This section searches 11 crystals of four elements for one whose longitudinal speed of sound is 5.632 km/s, within 0.100 km/s. Each candidate is calculated in turn with PET-MAD-S 1.6+D3(BJ) in UPET. The candidates are listed below together with their known mean atomic masses.

| candidate | structure | mean atomic mass (u) |
|---|---|---|
| LiZrAlPd | F-43m | 57.89 |
| Al2Ga2InAs5 | Cm | 68.28 |
| Rb2B2SeS5 | P2_1 | 43.18 |
| ZnHg3SeS3 | Pm | 105.29 |
| Mg5PbSe3S3 | Cm | 55.15 |
| CsRbTiF6 | P3m1 | 42.25 |
| Cs3Cd2PbF9 | P-3m1 | 66.78 |
| Ga3In3WO12 | R3 | 48.92 |
| SiBPN4 | R3 | 17.99 |
| AlAgHg2Te4 | I-42m | 130.80 |
| Sc3Ga3WO12 | R3 | 37.89 |

Since earlier results for crystals of four elements show that those with a higher mean atomic mass mostly have a lower longitudinal speed of sound, the mean atomic mass of each candidate offered a guide to where its longitudinal speed of sound would lie. The first candidate is AlAgHg2Te4, and its longitudinal speed of sound comes out as 3.047 km/s. The result lies below the target. The next candidate therefore has a lower mean atomic mass: ZnHg3SeS3, at 105.29 u, which gives 3.365 km/s. With the value too low, a candidate with a lower mean atomic mass follows. Al2Ga2InAs5, whose mean atomic mass is 68.28 u, gives 4.888 km/s. The last two results, joined by a straight line, point to a mean atomic mass of about 50.20 u. Running Ga3In3WO12 (48.92 u), the nearest remaining, gives 5.695 km/s. This crystal is the one that was looked for, and the search ends after four runs.